**Share of K replaced by Na needed for a given Poisson's ratio in KH (rock salt)**

This search varies the share of K replaced by Na for KH (rock salt). The target is a Poisson's ratio of 0.1931, give or take 0.0010. The calculations use PBEsol in SIESTA. Runs are possible only at 0, 25, 50, 75 and 100 %.

We start at 100 %. The result is 0.1649.
The first run sat at the edge of the available settings. Its value came out too low. All remaining candidates lie on one side, and 50 % is next. It yields 0.1876.
That step helped, but not enough. We go on to 25 %. There the value is 0.1929.
The target of 0.1931 is reached at 25 %, where the value is 0.1929.

The runs appear below in the order in which they were carried out.

| share replaced (%) | Poisson's ratio |
|---|---|
| 100 | 0.1649 |
| 50 | 0.1876 |
| 25 | 0.1929 |